At what biaxial strain in its plane does the electron affinity of PbO (single layer) reach 2.17 eV, within 0.02 eV? To be settled by LDA calculations in ABINIT. The available settings are -2, -1, 0, +1 and +2 %. No runs are possible between or beyond them.

Began at +1 % and got 2.45 eV. Result above target, direction not yet known. A further run at 0 % gives 2.36 eV.

Drawing a straight line through the last two points puts the target near −2.1 %. The closest setting on offer is −2 %. Result: 2.16 eV. That meets the target of 2.17 eV within tolerance. No further runs needed.